## On the pressure at which Mg10GeBi (C2) attains a set lattice parameter b

At which pressure does the lattice parameter b of Mg10GeBi (C2) come to 5.455 Å, within 0.008 Å? Calculations with MACE-MPA-0, run in MACE, are used to answer this. Calculations are possible at 0, 1.5, 3 and 4.5 GPa and at no other setting.

The search begins at 0 GPa, which gives 5.521 Å. The value so far is too high. Since pressure usually shortens the lattice parameters, 3 GPa was run next. It gave 5.405 Å. The last two runs, joined by a straight line, point to about 1.7 GPa. At 1.5 GPa, the nearest available, 5.459 Å is obtained. With this, the target of 5.455 Å is matched within the tolerance. The search ends here.